Our goal here is a lattice parameter a of 8.36 Å for TiO2 (Fd-3m), within 0.01 Å. We vary the pressure and calculate each setting with Buckingham in LAMMPS. The settings we can actually compute are 0, 1.5, 3 and 4.5 GPa, and that is the full list.

We begin with 0 GPa, which gives 8.49 Å. Right now we are too high. Here the physics helps: pressure usually shortens the lattice parameters. That points us to 3 GPa, which gives 8.39 Å. Fitting a straight line to the last two results, we land at roughly 3.9 GPa. The closest setting is 4.5 GPa, and there we get 8.35 Å. That falls inside the tolerance around the target, and we are done after three runs.